## Finding a target band gap among crystals that contain scandium

Among 13 crystals that contain scandium, one is sought whose band gap lies within 0.2 eV of 4.6 eV. Candidates are calculated one after the other, using revTPSS in VASP 6.6.1. Structures were relaxed beforehand with PBEsol.

The table below gives the known mean atomic mass of every candidate.

| candidate | structure | mean atomic mass (u) |
|---|---|---|
| ScZrHf2N | Cmcm | 101 |
| Sc2TiSiO7 | Cm | 25 |
| LaScO3 | P3m1 | 46 |
| YSc2GaN4 | Cm | 38 |
| La2ScAlO6 | R-3 | 45 |
| ScAlN2 | C2/m | 25 |
| Sc3GaIn2N6 | P3m1 | 43 |
| Y2Sc2InN5 | Immm | 45 |
| YSc3AlInN6 | Pmm2 | 37 |
| Sc2Fe17C3 | R-3m | 49 |
| YScAl3N5 | Cm | 28 |
| Sc2Si2O7 | C2/m | 23 |
| Y2ScAlGa4N8 | P3m1 | 40 |

Earlier data on crystals that contain scandium link the mean atomic mass to the band gap. A higher mean atomic mass there mostly means a smaller band gap. This directs the search. The first run is for YSc3AlInN6. Its band gap is 0.8 eV. Too low. Sc2TiSiO7 is chosen next for its lower mean atomic mass of 25 u. The result is 4.3 eV. Below the target. The search turns to Sc2Si2O7, whose mean atomic mass is 23 u, a lower value. Its result is 4.7 eV. This crystal is the one sought. The search ends.